The task is to find the biaxial strain in the (0001) plane at which the density of Si3Ge3N8 (R-3m) reaches 5.14 g/cm³, within 0.01 g/cm³. We answer this with PBE calculations in VASP. The settings we are able to run are 0, +0.5, +1 and +1.5 %, and no others.

Our starting point is 0 %, with a result of 5.29 g/cm³. We know that stretching a crystal usually lowers its density. With the current value too high, that points towards +1 %, and the run there gives 5.20 g/cm³.

A straight line through the last two runs reaches the target at about +1.67 %. The nearest setting available is +1.5 %, which gives 5.15 g/cm³. The result lies within the tolerance, which completes the search.